### Crystals of space group I-4m2 screened for maximum zone-centre phonon frequency without LO shift

The target is a maximum zone-centre phonon frequency without LO shift of 836 cm⁻¹, within 20 cm⁻¹. The candidates are 9 crystals of space group I-4m2. They are calculated one after the other with LDA in VASP. We start from earlier calculations of the mean nearest-neighbour distance. The table gives it for every candidate.

| candidate | mean nearest-neighbour distance (Å) |
|---|---|
| Si5Sn | 2.395 |
| TaSi2C3 | 1.924 |
| SiGe9 | 2.421 |
| Si2Ge3Sn | 2.444 |
| YTaO4 | 2.000 |
| GeBiSbSe4 | 2.781 |
| Hg3SeS2 | 2.548 |
| HfSiO4 | 1.818 |
| ZrTiO4 | 1.965 |

Earlier results for crystals of space group I-4m2 show that a larger mean nearest-neighbour distance mostly goes with a lower maximum zone-centre phonon frequency without LO shift. This guides the choice among these candidates.

For the first candidate, SiGe9, the maximum zone-centre phonon frequency without LO shift is 394 cm⁻¹. This is too low. The next candidate should have a smaller mean nearest-neighbour distance. TaSi2C3, at 1.924 Å, gives 801 cm⁻¹. By a linear estimate, the target corresponds to a mean nearest-neighbour distance of about 1.881 Å. Among those left, HfSiO4 (1.818 Å) is closest. The calculation gives 822 cm⁻¹. This crystal meets the target. No further candidates are needed.